Problem: at which pressure does the lattice parameter c of ReMoO5 (Cc) reach 5.3603 Å, to within 0.0100 Å? This is answered by calculations with PBE in SIESTA. The available settings are 0, 2, 4 and 8 GPa. Runs cannot be performed anywhere else.

The first run, at 2 GPa, gives 5.4128 Å.

So far the result is too high, and pressure usually shortens the lattice parameters. This points to 4 GPa, where we obtain 5.3868 Å.

The step was in the correct direction yet fell short, so we move further, to 8 GPa, and obtain 5.3349 Å.

So no available setting reaches 5.3603 Å within the tolerance: 4 GPa and 8 GPa are neighbours whose results lie on either side of it. We settle on 8 GPa, the closer of the two, with 5.3349 Å. By linear interpolation the target corresponds to about 6.0 GPa.